To identify a crystal with a substitution energy of 2.5 eV (tolerance 0.1 eV) among 14 point defects in crystals that contain ruthenium, candidates were calculated sequentially with PBEsol in the unnamed code.

Values of change in volume per atom for each candidate, from earlier calculations, are listed below.

```
candidate,crystal structure,defect,change in volume (%)
RuWO4,P-42_1m,"F-doped, cell of 24 atoms",1.645
Ti2Al2RhIrRu2,I4mm,"Ni-doped, cell of 32 atoms",-0.525
Al12CuRu,Amm2,"Ga-doped, cell of 56 atoms",0.048
NbRu3,P4/mmm,"Co-doped, −1.6% biaxial strain in the (001) plane, cell of 32 atoms",-0.459
YAlRu3Si,P-6m2,"Lu-doped, cell of 36 atoms",-0.242
V15Ru,Pm-3m,"Cr-doped, cell of 32 atoms",-0.477
Ba2LaRuO6,P-1,"Mn-doped, cell of 40 atoms",-1.123
CaRu4Sn6,I-42m,"Bi-doped, cell of 33 atoms",0.511
RuO2,P4_2/mnm,"Ag-doped, cell of 24 atoms",2.486
Ta2RuW,P4/mmm,"Ti-doped, cell of 32 atoms",-0.406
SrRu2O6,P-31m,"P-doped, cell of 27 atoms",0.536
CaRuO3,P6_322,"Y-doped, cell of 30 atoms",-0.787
Co3RuSi4,R3,"As-doped, cell of 32 atoms",0.742
Ru6WMo,P-6m2,"Ni-doped, cell of 24 atoms",-0.776
```

Earlier results for point defects in crystals that contain ruthenium show that those with a larger change in volume per atom mostly have a higher substitution energy. This guides the choice of candidates.

First run: Ni-doped Ti2Al2RhIrRu2, with a substitution energy of 1.1 eV.

Too low. Moving to a larger change in volume per atom, the next run is As-doped Co3RuSi4 (change in volume per atom 0.742 %), with a result of 1.2 eV.

Since the value is below the target, F-doped RuWO4 is chosen next for its larger change in volume per atom of 1.645 %. It yields 0.7 eV.

With F-doped RuWO4 the deviation increased, against the expected trend. The change in volume per atom alone does not account for the result, so further runs follow. Since the value is below the target, Ag-doped RuO2 is chosen next for its larger change in volume per atom of 2.486 %. It yields 2.5 eV.

The result matches the target, which identifies this crystal as the one sought and ends the search.